Which of 10 crystals of four elements has an isotopically pure lattice thermal conductivity at 300 K of 74 W/(m K), within 1 W/(m K)? The isotopically pure lattice thermal conductivity at 300 K is calculated with PET-OMat-S in UPET 0.3.1, one candidate at a time.

From earlier calculations, the transverse speed of sound is known for every candidate:

| candidate | structure | transverse speed of sound (km/s) |
|---|---|---|
| MgZn5Se2S4 | P3m1 | 2.6 |
| AlGa2Sb2As | Imm2 | 2.5 |
| NaLi2LaSb2 | P-3m1 | 2.5 |
| AlGa2BN4 | P-42m | 5.3 |
| Cd5TeSeS3 | R3m | 1.8 |
| LiPbBO4 | I-4 | 2.5 |
| Mg2ZnCdO4 | P3m1 | 2.9 |
| AlIn5As3P3 | P3m1 | 2.5 |
| Al4SbAs2P | R3m | 3.2 |
| Al3Ga2InSb6 | P3m1 | 2.3 |

Earlier results for crystals of four elements show that those with a higher transverse speed of sound mostly have a higher isotopically pure lattice thermal conductivity at 300 K. This guides the choice of candidate.

1. The first candidate is LiPbBO4, with an isotopically pure lattice thermal conductivity at 300 K of 7 W/(m K).
2. That is too low, so the next candidate has a higher transverse speed of sound: AlGa2BN4, at 5.3 km/s. It gives 74 W/(m K).

The result lies within the tolerance, so this is the crystal being sought.